This search determines the biaxial strain in the (010) plane that gives Si3Ge2 (Cm) a mean nearest-neighbour distance of 2.3515 Å within 0.0030 Å. Each run is a PBEsol calculation in GPAW 26.7.0. Results can be obtained for -3, -2, -1 and 0 %, and for no setting in between or beyond.

The first run, at 0 %, gives 2.3743 Å. So far the result is too high. It is known that stretching a crystal usually moves its atoms apart. This points to -2 % as the next setting, and it gives 2.3451 Å.

The next run is placed at -1 %, between -2 % and 0 %, whose results enclose the target. It gives 2.3600 Å. None of the available settings reaches 2.3515 Å within the tolerance. The target lies between the results of the adjacent settings -2 % and -1 %, and -2 % is the closer of the two at 2.3451 Å. Linear interpolation gives an estimate of about -1.6 %.